The mean nearest-neighbour distance across crystals that contain titanium and the search for a chosen value

This section seeks, among 14 crystals that contain titanium, a crystal whose mean nearest-neighbour distance equals 2.89 Å to within 0.03 Å, with each candidate calculated in turn using PBE as implemented in SIESTA 5.4.2.

The mean atomic mass of each candidate is already known and is listed in the table below.

```
candidate,structure,mean atomic mass (u)
Hf2Ti2CN3,Cm,63.34
Ti4GeSn2C,Pm,64.19
Li2TiCu2S4,Cm,35.23
TiGeN2,R-3m,37.13
Ti2Nb3N5,I4/mmm,44.45
TiCu4S4,I-42m,47.81
TiPdSi,half-Heusler,60.79
CaLa2TiO6,R-3,46.18
TiMoC2,P-3m1,41.96
Ti3MoCN,Imm2,44.26
Hf2TiO6,C222,55.65
TiAl3CoW,Amm2,61.93
HfTi,C2,113.18
Ti3Ru2,I4/mmm,69.15
```

Earlier results for crystals that contain titanium show that those with a higher mean atomic mass mostly have a larger mean nearest-neighbour distance, and this trend guides the choice of candidates.

The search opens with TiAl3CoW, for which the mean nearest-neighbour distance comes to 2.68 Å. The result lies below the target, so the next candidate should have a higher mean atomic mass. This is Ti3Ru2, whose mean atomic mass is 69.15 u, and it yields 2.66 Å. The result for Ti3Ru2 moved away from the target, contrary to the rule of thumb, which shows that the mean atomic mass is not all that counts. The search nevertheless continues. With the value too low, the next choice is HfTi, which has a higher mean atomic mass of 113.18 u and gives 2.91 Å. This crystal is therefore the one that was sought, and the search ends here.